Which pressure brings the maximum zone-centre phonon frequency without LO shift of FeNi (P4/mmm) to 313.77 cm⁻¹ within 2.00 cm⁻¹? PBEsol runs in VASP decide it. Only 0, 5, 10 and 15 GPa are available as settings.

Run 1, at 0 GPa, gives 300.17 cm⁻¹.

With the first run at an end of the range and its value too low, only one direction is left. Running 5 GPa gives 313.19 cm⁻¹. This lies within tolerance. No further runs are needed.